Exercise: screening films with (110) faces for a chosen electron affinity

The task is to find, among 11 films with (110) faces, a crystal whose electron affinity is 4.0 eV within 0.1 eV. I run PBE0@PBE in GPAW 26.7.0 for one candidate after another. The crystal structures come from an earlier relaxation with PBEsol. The table below lists the band gap of each candidate, taken from earlier calculations.

| candidate | crystal structure | film | band gap (eV) |
|---|---|---|---|
| ZnTe(110) | zinc blende | 17.3 Å | 3.203 |
| Al7Sb2As5(110) | – | 14 Å, Sb at the surface | 1.491 |
| CdS(110) | zinc blende | 4.2 Å | 3.765 |
| AlN(110) | – | 9 Å, Al at the surface | 2.982 |
| MgCdTe2(110) | I-42d | 9.1 Å | 3.423 |
| SiS2(110) | I-42d | 9.5 Å | 4.279 |
| Ta2O5(110) | Cmmm | 11.0 Å | 4.869 |
| ZnSe2(110) | Pa-3 | 8.8 Å | 2.554 |
| BaSrO2(110) | P4/mmm | 8.0 Å | 3.833 |
| ZnGeP2(110) | I-42d | 5.8 Å | 1.418 |
| BAs(110) | zinc blende | 10.1 Å | 1.790 |

Earlier results for films with (110) faces show that those with a larger band gap mostly have a smaller electron affinity. I use this to choose the next candidate. My first calculation is for BaSrO2(110), which gives 0.7 eV. The result is below the target. I therefore choose ZnGeP2(110), with a smaller band gap of 1.418 eV, and get 4.8 eV. From a linear estimate through the last two results, I expect the target near a band gap of 1.889 eV. The closest remaining candidate is BAs(110), at 1.790 eV. It yields 4.1 eV. This is the crystal I was looking for, so the search ends after three runs.